For Ga4In2SbAs5 (P3m1), the uniaxial stress depends on the strain along [11-20] under uniaxial stress. This search finds the strain along [11-20] under uniaxial stress that gives a uniaxial stress of 0.76 GPa, within 0.20 GPa. The calculations are done with r2SCAN in VASP 6.6.1. Only the settings -2, -1, +1 and +2 % are available for runs.

A first calculation is made at −2 %. It returns −1.95 GPa. The current value is too low. It is known that more stretching needs more tensile stress. The search therefore moves to +1 %, which gives 0.90 GPa. This value lies within the tolerance. The search is complete after two runs.